Here we want to know what biaxial strain in the (110) plane brings the mean nearest-neighbour distance of Sr2HfTiO6 (I4/m) to 2.120 Å, within a tolerance of 0.001 Å. Each step is a calculation with PBEsol using Quantum ESPRESSO. Before you choose, check which settings are available. The calculations exist only for 0, +1, +2 and +3 %.

As a first run, we take +2 %. This gives 2.112 Å.

So far the value is too low. Since stretching a crystal usually moves its atoms apart, the next setting should lie on the side this points to, so we try +3 %. It gives 2.120 Å.

We are now within the tolerance, which ends the search after two runs.